Among 11 crystals that contain selenium, we search for one whose Fermi velocity is 5.59 ×10⁵ m/s within 0.20 ×10⁵ m/s. The candidates are calculated one by one with PBEsol, using FLEUR. The crystal structures had been relaxed with PBE+D3(BJ) before these calculations. We start from the known mean atomic mass of each candidate, listed here.

```
candidate  structure  mean atomic mass (u)
PtSe2      CdI2 type                   118
AuBSe2          P3m1                    91
VSe2       CdI2 type                    70
SnTeSe          P3m1                   108
GaAgSeS          R3m                    72
NiTeSe          P3m1                    88
PtTeSe          P3m1                   134
HfTeSe          P3m1                   128
TiSe2      CdI2 type                    69
BiSe       rock salt                   144
BiSe       NiAs type                   144
```

Among crystals that contain selenium, a higher mean atomic mass mostly goes with a higher Fermi velocity, according to earlier results. This guided which candidate to try next.

The first candidate is PtSe2, and its Fermi velocity comes out as 4.65 ×10⁵ m/s. Since the value is too low, the next choice is HfTeSe, with a higher mean atomic mass of 128 u. Its result is 4.32 ×10⁵ m/s. With HfTeSe the value went the wrong way, contrary to the rule of thumb. This shows that the mean atomic mass alone does not decide the result, and the search goes on. To bring the value up, we take BiSe (rock salt), which has a higher mean atomic mass (144 u). This gives 9.90 ×10⁵ m/s. The next candidate is chosen with a straight line through the last two results, which meets the target at a mean atomic mass of about 132 u. This is closest to PtTeSe (134 u), which gives 5.46 ×10⁵ m/s. This crystal therefore meets the requirement, which completes the search after four runs.